**CdTe (zinc blende): finding the strain along [111] under uniaxial stress that gives the wanted minimum direct gap**

The minimum direct gap of CdTe (zinc blende) should come to 2.07 eV (tolerance 0.01 eV). The strain along [111] under uniaxial stress is varied, and each setting is calculated with PBE0 in PySCF. Before these calculations, all structures had been relaxed using PBEsol. The available settings are -3, -2, -1 and 0 %, and no others can be run.

The first setting tried is 0 %, which gives 2.14 eV.

Too high on the first run, which already used an extreme setting. The remaining choices all lie on one side. Trying -2 %: 2.07 eV. That is within the tolerance of the target, so the search stops here.